# Which biaxial strain in the (001) plane gives SiO2 (C222_1) the mean nearest-neighbour distance I wanted

To find the biaxial strain in the (001) plane that brings the mean nearest-neighbour distance of SiO2 (C222_1) to 1.6425 Å (within 0.0009 Å), I ran a series of Tersoff calculations in LAMMPS 22 Jul 2025. I can only run the calculations at -2.4, -1.2, 0, +1.2 and +2.4 %, so the answer has to come from one of those settings.

My first run was at 0 %, which gives 1.6372 Å. So far the value is too low. We know that stretching a crystal usually moves its atoms apart, so the next setting I tried was +2.4 %. It gave 1.6465 Å.

Linearly, the last two runs point to about +1.4 %. I used +1.2 %, the nearest available setting, which comes out at 1.6425 Å. Since this is within the tolerance, I ended the search here.